# Volume per atom of SiC (P6_3mc) as a function of biaxial strain in the (0001) plane

For SiC (P6_3mc), we look for the biaxial strain in the (0001) plane at which the volume per atom equals 10.923 Å³ within a tolerance of 0.040 Å³. The answer is found by running PBEsol calculations in VASP 6.6.1 at several settings. Runs can be carried out at 0, +1.5, +3 and +4.5 % and at no other settings.

A first calculation at 0 % returns 10.351 Å³. The result up to here was too low. Given that stretching a crystal usually gives it more volume, the appropriate next setting was +3 %, and it gave 10.917 Å³. As this lies within the tolerance of the target, the search ended at this point.